# Band gap of Ga3As2P (P3m1) as a function of shear strain between [1-100] and [0001]

The aim is to find the shear strain between [1-100] and [0001] at which the band gap of Ga3As2P (P3m1) reaches 0.674 eV, within 0.004 eV. This is determined by calculations with WC in Quantum ESPRESSO 7.5. These calculations used structures relaxed in advance with PBEsol. The setting can take only the values 0, +1.12, +2.25 and +3.38 %, and no others are available for calculation.

A first calculation at 0 % gives a value of 0.690 eV. At the limit of the range the value obtained was higher than required. The search therefore moves inward to +1.12 %, for which the calculation gives 0.673 eV. This result lies within the tolerance, and the search ended. By interpolation between the calculated points, the setting for exactly 0.674 eV is about +1.05 %.